This entry determines the share of Nb replaced by Ta at which the lattice parameter a of HfNb3O8 (Pmmm) reaches 3.0033 Å, within 0.0004 Å, using PBEsol calculations in VASP. Calculations are available only at the following settings: 0, 33.3, 66.7 and 100 %.

A first calculation at 66.7 % returns 3.0024 Å. This is too low. A single run does not show which way to go, so a second run is made at 100 %. It gives 2.9809 Å.

Going the other way, to 0 %, gives 3.0035 Å. That result meets the target of 3.0033 Å within the tolerance, so no further runs are needed. For exactly 3.0033 Å, interpolating between runs gives a setting of about 12.1 %.